This record addresses the following question: which of 9 crystals that contain caesium has a volume per atom of 37.0 Å³, within 0.7 Å³? The volume per atom is calculated for one candidate at a time with PBE+D3(BJ) in VASP 6.6.1.

For every candidate, the mean atomic mass is available in advance, as shown here.

| candidate | structure | mean atomic mass (u) |
|---|---|---|
| CsRbCd2Br6 | Fm-3m | 92.3 |
| CsNaF2 | R-3m | 48.5 |
| CsHgBr3 | cubic perovskite | 114.6 |
| Cs2CdHgBr6 | Fm-3m | 105.8 |
| CsCdBr3 | cubic perovskite | 97.0 |
| Cs2GaTlF6 | Fm-3m | 65.4 |
| Cs3HI2 | P4/mmm | 108.9 |
| Cs2Zn3N2O | P6/mmm | 63.2 |
| CsPbCl3 | cubic perovskite | 89.3 |

For crystals that contain caesium, earlier results indicate that mean atomic mass and volume per atom mostly rise together. Candidates with a higher mean atomic mass are therefore expected to have a larger volume per atom. The first calculation, for CsRbCd2Br6, yields 33.7 Å³. Too low, so the search moves to a higher mean atomic mass. CsCdBr3, with 97.0 u, gives 34.1 Å³. Since the result is below target, Cs2CdHgBr6 is chosen for its higher mean atomic mass of 105.8 u. It gives 34.7 Å³. This result is too low. A crystal with a higher mean atomic mass is therefore next. This is Cs3HI2, with a mean atomic mass of 108.9 u. It gives 54.6 Å³. The search closes here without a result. According to the results collected and the rule used to guide the search, a crystal meeting the aim would have a mean atomic mass from 105.8 u to 108.9 u, and no untried candidate lies in this range. The closest approach, 34.7 Å³, belongs to Cs2CdHgBr6.